The question is at which biaxial strain in the (0001) plane the mean nearest-neighbour distance of WMoSe2S2 (P-6m2) reaches 2.4907 Å, within 0.0007 Å. I answered it with GFN1-xTB calculations in tblite. At the moment the only settings I can compute are -1, -0.5, 0, +0.5 and +1 %.

The first run, at 0 %, gives 2.4868 Å. Right now the value is too low. Since stretching a crystal usually moves its atoms apart, I moved to +1 %. The value there is 2.4942 Å. A linear estimate through the last two runs points to about +0.53 %. +0.5 % is the nearest setting available, and it gives 2.4904 Å. That is within the tolerance, so the search stops here.

This table gives each run in the order I made it.

\begin{tabular}{lr}
\hline
strain (\%) & mean nearest-neighbour distance (Å) \\
\hline
0 & 2.4868 \\
1 & 2.4942 \\
0.5 & 2.4904 \\
\hline
\end{tabular}